Here is the question. At which pressure does the minimum direct gap of ScNbO4 (P-4m2) reach 2.23 eV, within 0.01 eV? We answer it with PBEsol calculations in GPAW. There are runs at 0, 3, 6 and 12 GPa. Those are the only settings we can use.

At 0 GPa, the first run gives 2.18 eV. At the extreme setting used first, the computed value is too low. The remaining settings lie on a single side, and 6 GPa is taken next. It gives 2.23 eV. That is close enough to the target. The search took two runs.